Calculations with PBE in VASP 6.6.1 are used to find the thickness of a film with (001) faces that brings the density of states near the Fermi level of TaSi2 (Fddd) to 0.672 states/eV per atom, within 0.020 states/eV per atom. Calculations can be done at 6.5, 8.7, 10.8 and 13 Å and at no other setting.

The search begins at 6.5 Å, with a result of 0.946 states/eV per atom. A value that is too high at the outermost setting leaves a single direction open. The search therefore continues with 8.7 Å and obtains 0.882 states/eV per atom. The last step went the right way but not far enough, so the next run is at 10.8 Å, further on. It gives 0.663 states/eV per atom. The result lies close enough to 0.672 states/eV per atom, so the search stops after three runs.